Using ABINIT and PBE, a series of runs was performed on BaSrZrTiO6 (Pmm2) to locate the strain along [001] under uniaxial stress at which its mean nearest-neighbour distance equals 2.1267 Å within 0.0004 Å. Calculations are available only at -1.5, -0.75, 0, +0.75 and +1.5 %.

The first run, at 0 %, gives 2.1230 Å. The result lies too low, and one run alone does not indicate the direction of change. A second calculation at -0.75 % yields 2.1249 Å.

A linear estimate from the last two results places the target near -1.46 %, so the next run is made at -1.5 %, yielding 2.1264 Å. As this lies within the tolerance around the target value, 2.1267 Å, the search stops here after three runs.